Finding a crystal with a given volume per atom among crystals of space group P-3m1 that contain tungsten

There are 12 crystals of space group P-3m1 that contain tungsten to choose from. The aim is a volume per atom of 17.6 Å³, within 0.3 Å³. Candidates are calculated one after the other with SevenNet-0 in SevenNet.

Before the search, the mean atomic mass is known for all candidates. Here are the values.

| candidate | mean atomic mass (u) |
|---|---|
| HfWN2 | 97.59 |
| WMo2 | 125.25 |
| ZrWN2 | 75.77 |
| V2CrWN4 | 49.22 |
| Ti2CrWN4 | 48.45 |
| VWN2 | 65.70 |
| HfW3Mo2N6 | 83.83 |
| WMo2N3 | 69.63 |
| Ta2W | 181.91 |
| ZrHfW2N4 | 86.68 |
| CrWMo2N4 | 60.47 |
| Ti4W2CN | 73.15 |

Within crystals of space group P-3m1 that contain tungsten, crystals with a higher mean atomic mass mostly show a larger volume per atom. This comes from earlier results. It guides which candidate we try.

The first crystal tried is HfW3Mo2N6. The result is 10.5 Å³. This is below the target. A higher mean atomic mass should help. Ta2W has a mean atomic mass of 181.91 u, and its result is 17.5 Å³. Ta2W meets the target. Its value is 17.5 Å³.